At which biaxial strain in the (110) plane does the volume per atom of BaTiO3 (P4mm) reach 13.46 Å³, within 0.04 Å³? Calculations with MACE-MPA-0+D3(BJ) in MACE 0.3.16 are used to find it. The choice of setting is restricted to -2, -1, 0, +1 and +2 %.

The first run, at 0 %, gives 13.04 Å³. The current value is too low. Since stretching a crystal usually gives it more volume, the next run uses +1 %, which gives 13.24 Å³. A linear estimate from the last two runs puts the target near +2.1 %. The next run is at +2 %, the closest setting available, and gives 13.44 Å³. This matches the target within tolerance. Three runs in total.